### Minimum direct gap of AlBN2 (P3m1) as a function of pressure

Target: a minimum direct gap of 5.38 eV for AlBN2 (P3m1), within 0.02 eV. Setting: pressure. Method: PBEsol in VASP 6.6.1. For this, the options are 0, 4, 8 and 16 GPa, with nothing outside that list.

The first run, at 0 GPa, gives 5.01 eV. Run one used an extreme setting, and its value was too low. That leaves settings on one side only, and 8 GPa comes next, giving 5.26 eV. The last step went the right way but not far enough, so the next run goes further, to 16 GPa. It gives 5.38 eV. That is within tolerance of the target, so the search stops here after three runs.